The task is to find the biaxial strain in the (0001) plane that brings the mean nearest-neighbour distance of SiC (P6_3mc) to 1.881 Å within 0.002 Å. I use PBE in SIESTA for each run. The settings available to me are -1.5, -0.75, 0, +0.75 and +1.5 %, and nothing in between.

Starting at +1.5 %, I get 1.914 Å.

So far the value is too high. From physics, stretching a crystal usually moves its atoms apart. I therefore continue with +0.75 %, and the result is 1.912 Å.

Since the last step helped but did not reach the target, I go further, to 0 %. The result is 1.903 Å.

The straight line through the last two runs crosses the target at about -1.83 %. I therefore calculate at -1.5 %, the nearest setting, which yields 1.882 Å.

The result lies within the tolerance, and I end the search.